Finding the biaxial strain in the (0001) plane at which SiO2 (P3_121) reaches a target density

For SiO2 (P3_121), the biaxial strain in the (0001) plane is sought at which the density comes to 2.570 g/cm³, with a tolerance of 0.010 g/cm³. Each run is a PET-MAD-S 1.6 calculation in UPET. Calculations are available only at -1.5, 0, +1.5 and +3 %.

The first run, at 0 %, gives 2.630 g/cm³. So far the value is too high. It is known that stretching a crystal usually lowers its density. The next run accordingly used +3 % and obtained 2.501 g/cm³.

A linear estimate from the last two runs places the target near +1.4 %. The closest setting that can be used is +1.5 %, and it yields 2.566 g/cm³. With this result inside the tolerance, the search is complete.